ZnS (zinc blende): thickness of a film with (110) faces needed for a given electron affinity

Target: electron affinity of 4.042 eV for ZnS (zinc blende), within 0.020 eV. Setting to vary: thickness of a film with (110) faces. Calculations with LDA in GPAW 26.7.0. Structures were relaxed beforehand with a different method, r2SCAN. Settings are limited to 3.9, 7.7, 11.6 and 15.4 Å. Other values cannot be run.

At 3.9 Å the value is 3.379 eV. Too low at the first run, which sat at the edge of the settings. So we can only go one way. The next run uses 7.7 Å. Result: 3.954 eV. Good direction. Not enough. Tried 15.4 Å: 4.114 eV. Between 7.7 Å and 15.4 Å, then. Ran 11.6 Å. Result: 4.056 eV. 4.056 eV at 11.6 Å. Close enough to 4.042 eV. Search finished after four runs.